## Adjusting the net spin moment per atom of Mn3WAs2P2 (Pm) by biaxial strain in the (001) plane

For Mn3WAs2P2 (Pm), the task is to locate the biaxial strain in the (001) plane that gives a net spin moment per atom of 0.856 μB, with a tolerance of 0.005 μB. The runs are done with r2SCAN in the unnamed code. The geometries entering these calculations come from an earlier relaxation with PBEsol. It is worth keeping in mind that the runs are limited to a fixed set of settings, namely 0, +1.2, +2.4 and +3.6 %.

At 0 %, the starting point, the result is 0.840 μB. Since the first run, made at the end of the range, gave a value that was too low, every setting that could raise it lies on the same side. We take +1.2 % next and find 0.867 μB. Since 0 % and +1.2 % are adjacent settings and the target of 0.856 μB lies between their results, the search cannot be refined any further. Neither result is within the tolerance. We report +1.2 % as the closer one, with 0.867 μB. Drawing a straight line between the two results, the target would be reached at about +0.7 %.